Among 14 crystals that contain manganese, the aim was to find one with a band gap of 1.91 eV, within 0.20 eV. Each candidate was calculated separately with HSE06 in VASP. For the geometry, structures that had previously been relaxed with PBEsol were used.

For all candidates, the mean atomic mass was already available, as shown in the table.

| candidate | structure | mean atomic mass (u) |
|---|---|---|
| MnCdCu4Si2Se8 | Pm | 69.34 |
| CaLa2MnO6 | R-3 | 46.88 |
| Mn2FeC6N6 | P-31m | 21.46 |
| NaMnH3 | cubic perovskite | 16.19 |
| NaMnAs | P4/nmm | 50.95 |
| MnIn2AgSe4 | I-42m | 88.54 |
| Ba2MnMoO6 | Fm-3m | 52.15 |
| Ca2TiMnO6 | Fm-3m | 27.90 |
| KNaMnF4 | I4mm | 27.57 |
| Na2MnF6 | Fm-3m | 23.88 |
| LiMnPO4 | Pnma | 22.41 |
| MgMn3Te4 | P-4m2 | 87.44 |
| MgMnTe2 | P-4m2 | 83.61 |
| Nb2MnO6 | P4_2/mnm | 37.42 |

Since earlier results for crystals that contain manganese mostly paired a higher mean atomic mass with a smaller band gap, this was used to decide which candidate to try.

The search began with MnIn2AgSe4. Its band gap came out as 0.00 eV.

Because the result was too low, the search turned to a lower mean atomic mass. NaMnAs, with a mean atomic mass of 50.95 u, gave 1.53 eV.

A linear estimate from the last two results placed the target at a mean atomic mass of about 41.61 u. The nearest candidate left was Nb2MnO6 (37.42 u), which gave 1.82 eV.

Since this was close enough to 1.91 eV, this crystal was the one looked for and the search ended after three runs.